Here the question is which of 12 films with (111) faces reaches a work function of 5.23 eV, within 0.06 eV. We answer it by calculating one candidate after another with PBEsol in VASP.

Earlier calculations give the mean nearest-neighbour distance of each candidate, as the table below lists.

| candidate | crystal structure | film | mean nearest-neighbour distance (Å) |
|---|---|---|---|
| TiAg3(111) | Cu3Au type | 9.4 Å | 2.8011 |
| NiAs2(111) | fluorite | 6.7 Å | 2.4600 |
| Ni(111) | fcc | 12.0 Å | 2.4336 |
| In2Au(111) | antifluorite | 3.8 Å | 2.7819 |
| HfIr3(111) | Cu3Au type | 6.8 Å | 2.7146 |
| Fe(111) | fcc | 5.9 Å | 2.3859 |
| Mg3Pd(111) | Cu3Au type | 9.6 Å | 2.8107 |
| ScIn3(111) | Cu3Au type | 7.7 Å | 3.0893 |
| Mg3Sn(111) | Cu3Au type | 5.1 Å | 3.0975 |
| Mg3Bi(111) | Cu3Au type | 15.8 Å | 3.1851 |
| Rh(111) | – | 11 Å, Rh at the surface | 2.6443 |
| Cs2IrCl6(111) | Fm-3m | 5.8 Å | 2.5856 |

The search draws on a trend among films with (111) faces: in earlier results, those with a larger mean nearest-neighbour distance mostly show a smaller work function.

1. A calculation for In2Au(111), the first candidate, yields 4.15 eV.
2. Since the value is too low, the search moves to Fe(111), whose mean nearest-neighbour distance is smaller at 2.3859 Å. Its result is 5.30 eV.
3. The linear estimate from the two latest results points to a mean nearest-neighbour distance near 2.4100 Å. The closest remaining candidate is Ni(111), at 2.4336 Å, which yields 5.21 eV.

This meets the target of 5.23 eV, so this crystal is the one sought.